Runs with Stillinger-Weber in LAMMPS search for the biaxial strain in the (10-10) plane that brings the mean nearest-neighbour distance of ZnTe (wurtzite) to 2.631 Å, within 0.004 Å. Runs are possible only at -2.4, -1.2, 0, +1.2 and +2.4 %.

The first run, at 0 %, gives 2.642 Å.

So far the result is too high, and stretching a crystal usually moves its atoms apart. That points to −2.4 %, which gives 2.606 Å.

From the last two runs, a linear estimate gives roughly −0.7 %. −1.2 % is the nearest setting on offer, and it yields 2.623 Å.

The search ends without a match. Between the neighbouring settings −1.2 % and 0 % the target of 2.631 Å is crossed, yet both results miss the tolerance. −1.2 % comes closest, at 2.623 Å. Linear interpolation puts the target near −0.7 %.